**Candidates among crystals of space group P4/mmm that contain ruthenium for a wanted degree of spin polarisation near the Fermi level**

I looked for a degree of spin polarisation near the Fermi level of 33.9 %, within 2.0 %, among 11 crystals of space group P4/mmm that contain ruthenium. Each candidate was calculated in turn, using r2SCAN in VASP 6.6.1. I didn't relax the structures with the method used here. They had been relaxed with PBEsol beforehand. For guidance I used the mean atomic mass, which is known for all of them:

| candidate | mean atomic mass (u) |
|---|---|
| Ta2FeRu | 129.7 |
| CoRuBi2O6 | 67.4 |
| Nb2FeRu | 85.7 |
| VCo4Ru5 | 79.2 |
| FeRuBi2O6 | 67.1 |
| V2FeRu | 64.7 |
| Co2NiRu | 69.4 |
| LaRu2BiO6 | 64.6 |
| BaCaRu2O6 | 47.6 |
| La2ScRuO6 | 52.0 |
| TiRuBi2O6 | 66.3 |

I chose by mean atomic mass. In earlier results for crystals of space group P4/mmm that contain ruthenium, crystals with a higher mean atomic mass mostly have a lower degree of spin polarisation near the Fermi level.

First up was BaCaRu2O6. The result was 66.9 %.

Too high. Next was Co2NiRu, with a higher mean atomic mass of 69.4 u. The result was 35.1 %.

This one fits, so I stopped here.